The task is to find which of 9 crystals of space group Cm that contain oxygen has a maximum atomic spin moment of 1.4 μB, within 0.1 μB. The maximum atomic spin moment is computed with PBEsol in GPAW 26.7.0, one candidate at a time.

For each candidate we already have the volume per atom from previous calculations, as listed here:

| candidate | volume per atom (Å³) |
|---|---|
| NbVO4 | 12.455 |
| Co2WSnO7 | 13.324 |
| Sc2FeBiO6 | 16.947 |
| ZnNiO2 | 11.291 |
| Co2WGeO7 | 12.398 |
| Co2WSiO7 | 11.932 |
| MnH4BrClO2 | 13.643 |
| Ti2NbVO8 | 12.212 |
| Sc2FeSbO6 | 15.996 |

In earlier results for crystals of space group Cm that contain oxygen, candidates with a larger volume per atom mostly showed a larger maximum atomic spin moment. That trend guides the selection here. Run 1: NbVO4, giving 1.6 μB. Since the value is too high, the next choice is Ti2NbVO8, whose volume per atom of 12.212 Å³ is smaller. It yields 1.4 μB. This crystal meets the target of 1.4 μB within the tolerance, so it is the one we were looking for, found after two runs.